The task is to find which of 9 crystals that contain sodium has a formation energy of -2.5161 eV/atom, within 0.0700 eV/atom. The formation energy is computed with PBE in GPAW 26.7.0, one candidate at a time. The volumes per atom of the candidates, known from earlier calculations, are as follows:

| candidate | volume per atom (Å³) |
|---|---|
| NaMn2InTe4 (I-42m) | 34.44 |
| NaCrF3 (Cmcm) | 12.72 |
| Na5ICl4 (P4/mmm) | 26.39 |
| NaCaLaBr6 (P312) | 34.81 |
| NaTaO3 (Pnma) | 12.13 |
| NaLiSc2Se4 (P4/mmm) | 21.14 |
| CsNaTe (P4/nmm) | 45.86 |
| NaZnF3 (Pnma) | 12.24 |
| NaNbSb2O6 (P4mm) | 14.97 |

For crystals that contain sodium, previous results indicate that the formation energy mostly rises with the volume per atom: a larger volume per atom tends to mean a higher formation energy. The choice of candidate follows this trend.

The calculation for NaCrF3, our first candidate, returns -2.3579 eV/atom. That is above the target, so the next candidate should have a smaller volume per atom: NaTaO3, whose volume per atom is 12.13 Å³. It gives -2.6307 eV/atom. The result falls short, so we pick NaZnF3, with a larger volume per atom of 12.24 Å³. Its result is -2.4873 eV/atom. This is close enough to the target, and the search among the candidates ends here after three runs.